Which of 8 crystals that contain zinc has a minimum direct gap of 0.7 eV, within 0.1 eV? We calculate the minimum direct gap one candidate at a time with PBEsol+U in VASP.

For every candidate, the mean atomic mass is known in advance. The table lists it.

```
candidate   structure  mean atomic mass (u)
ZnSiO3           Imm2                 28.29
MgZnO2          P-6m2                 30.42
ZnAlPSe           R3m                 50.58
Zn5HgS6          P3m1                 59.99
MgZn5S6          P3m1                 45.30
ZnSnAsP    I2_12_12_1                 72.50
SrZnCdAs2        P3m1                 83.05
ZnPbTe2         P-4m2                131.94
```

Among crystals that contain zinc, a higher mean atomic mass mostly goes with a smaller minimum direct gap, according to earlier results. The search uses this to pick candidates. We start with ZnAlPSe, which gives 2.2 eV. The result is too high, so we move to a crystal with a higher mean atomic mass: ZnSnAsP, with 72.50 u. It gives 0.5 eV. By linear estimate from the last two results, the target lies near a mean atomic mass of 69.92 u. The closest remaining candidate, Zn5HgS6 at 59.99 u, gives 1.1 eV. After three runs, the search stops here. The results point to a mean atomic mass between 59.99 u and 72.50 u for the wanted crystal, yet no untried candidate lies in that interval. The nearest value comes from ZnSnAsP, with 0.5 eV.